For Si7Ge3 (Imm2), the share of Ge replaced by C is varied until the lattice parameter b reaches 17.328 Å within 0.100 Å. All runs use PBE in GPAW 26.7.0. Calculations can be performed at 0, 33.3, 66.7 and 100 % only.

The first run, at 0 %, gives 19.637 Å. With the first run at an end of the range and its value too high, only one direction is left to explore. The workflow continues with 33.3 %: 18.858 Å.

The last two runs define a straight line that meets the target at about 99 %. The nearest possible setting, 100 %, yields 17.367 Å. That lies within the tolerance, which ends the search.

The following table records every run in the sequence in which it was carried out.

| share replaced (%) | b (Å) |
|---|---|
| 0 | 19.637 |
| 33.3 | 18.858 |
| 100 | 17.367 |